The aim is to locate the pressure for which AlN (wurtzite) has a lattice parameter c of 4.97 Å, accurate to 0.01 Å, and CP2K 2026.2 calculations at the PBE level serve this purpose. Because runs can be performed only at 0, 2.5, 5 and 10 GPa, the discussion that follows is confined to these settings.

The first run, at 0 GPa, gives 5.02 Å. The result so far was too high, and since pressure usually shortens the lattice parameters, the next run used 5 GPa, which gave 4.97 Å. As this result falls within the tolerance around the target of 4.97 Å, the search stopped at this point.